Which of 11 crystals of two elements reaches an elastic constant C11 of 178.7 GPa, within 7.0 GPa? To answer this, the elastic constant C11 is computed with rev-vdW-DF2 in CP2K for one candidate at a time. Each candidate's mean nearest-neighbour distance has been calculated before, and the table below summarizes these results.

```
candidate,structure,mean nearest-neighbour distance (Å)
BSb,zinc blende,2.289
LuGa3,Cu3Au type,2.960
MoTe2,P6_3/mmc,2.755
Al3Rh,Cu3Au type,2.737
CsSr4,R-3m,4.276
GeS,R3m,2.570
LuMg3,Cu3Au type,3.254
SrO,rock salt,2.598
InSb,zinc blende,2.875
HgCl,I4/mmm,2.493
NbN,I4_1md,2.229
```

The choice is guided by earlier results for crystals of two elements, where the elastic constant C11 is mostly lower when the mean nearest-neighbour distance is larger. Beginning with HgCl, the workflow obtains an elastic constant C11 of 20.8 GPa. Since the result lies below the target, a crystal with a smaller mean nearest-neighbour distance is taken next: NbN, at 2.229 Å, which gives 690.1 GPa. Since the result lies above the target, a crystal with a larger mean nearest-neighbour distance is taken next: BSb, at 2.289 Å, which gives 181.0 GPa. With this value the crystal meets the requirement, and no further candidates need to be calculated.